The question was which of 9 crystals that contain cobalt would reach a maximum atomic spin moment of 3.436 μB, to within 0.080 μB. To answer it, the maximum atomic spin moment was calculated for one candidate after another with r2SCAN-L, using VASP.

For each candidate, the density of states near the Fermi level was known from earlier calculations. The values were as follows.

```
candidate,DOS within 0.2 eV of the Fermi level (states/eV per atom)
MnCoIrGe (F-43m),0.3
Co6PdRu (Pmm2),1.0
MnCoAuGe (F-43m),0.6
MnCoRhGe (F-43m),0.3
CrCo2Ge (Heusler),0.5
Co2ReGe (Heusler),0.9
MnCo2Ge (Heusler),0.3
MnCoPtGe (F-43m),0.3
Co6NiPd (Pmm2),0.9
```

Since earlier results for crystals that contain cobalt mostly paired a higher density of states near the Fermi level with a smaller maximum atomic spin moment, this was used to decide which candidate to try.

The first calculation was for Co6NiPd, and the result was 1.773 μB. To bring the value up, a candidate with a lower density of states near the Fermi level was needed. The choice was MnCoIrGe, at 0.3 states/eV per atom, and its result was 3.420 μB. This identified the crystal that had been sought, so no more candidates were checked.